SiC (P6_3mc), volume per atom. Want 10.220 Å³, within 0.040 Å³. Will scan biaxial strain in the (0001) plane. MACE-MPA-0 calculations in MACE 0.3.16. We can compute at -2, -1, 0, +1 and +2 % and at no other settings.

Started at -1 %. Result: 10.380 Å³.

So far the value is too high. We know that stretching a crystal usually gives it more volume. That points to -2 %, which gives 10.195 Å³. This is within the tolerance of the target. The search ends.